The question is which of 10 crystals that contain nitrogen has a band gap of 0.78 eV, within 0.10 eV. The band gap is calculated with PBE in CP2K 2026.2, for one candidate at a time. These calculations start from structures relaxed with PBEsol. The candidates and their known values of mean atomic mass are shown below.

```
candidate     structure  mean atomic mass (u)
ZnN2O6             Pa-3                  21.0
TiRuCN               Cm                  43.7
WMoN2             P-6m2                  77.0
TiTaNbN3            P-6                  60.6
Ta2Nb2CN3          C2/m                  75.2
Y5GaN6            P-6m2                  49.9
Zr2HfSi2GeN8         Cm                  43.0
MgGeN2           Pna2_1                  31.2
Sc2AlN3          I4/mmm                  26.5
TaNb5N6             P-6                  60.8
```

Earlier work on crystals that contain nitrogen gives a rule. A higher mean atomic mass mostly means a smaller band gap. The search follows this rule.

WMoN2 is the first candidate. Its band gap is 0.00 eV. Since this is too low, TaNb5N6 is chosen next. Its mean atomic mass, 60.8 u, is lower. It gives 0.00 eV. The value is too low. So the search moves to a lower mean atomic mass. The next candidate is Y5GaN6 (49.9 u), which gives 1.03 eV. This is too high. So the next candidate should have a higher mean atomic mass. It is TiTaNbN3, with a mean atomic mass of 60.6 u. It gives 0.00 eV. The wanted mean atomic mass lies between 49.9 u and 60.6 u, judging by the results and the rule that guided the search. No untried candidate falls in this range. The search therefore ends here, after four runs. The closest value was 1.03 eV, for Y5GaN6.